### Matching a chosen density among crystals of space group Pmm2: a worked exercise

Exercise: search 14 crystals of space group Pmm2 for a density of 9.754 g/cm³. The tolerance is 0.200 g/cm³. We calculate one candidate at a time with PBEsol in ABINIT. We already have the mean atomic mass for each crystal. It is shown in the table.

| candidate | mean atomic mass (u) |
|---|---|
| ZrSnPb2O6 | 72 |
| BaHf2PbO6 | 80 |
| ZnPbSeS | 96 |
| BaTi2PbO6 | 54 |
| HfTi | 113 |
| BaSrZr2O6 | 50 |
| Sr2TiSnO6 | 44 |
| BaZr2PbO6 | 62 |
| Ba2ScTaO6 | 60 |
| Li2CdSiO4 | 27 |
| ScHf2Nb | 124 |
| Pb2TeS | 144 |
| Ca2TiSnO6 | 34 |
| GaInSbAs | 95 |

For crystals of space group Pmm2, earlier results link the mean atomic mass to the density. A higher mean atomic mass mostly comes with a higher density. The search follows this trend. First we take BaZr2PbO6. Its density is 7.108 g/cm³. The last result lies below the target. We pick HfTi, since its mean atomic mass of 113 u is higher. Its result is 9.840 g/cm³. The tolerance is met. We have found the crystal after two runs.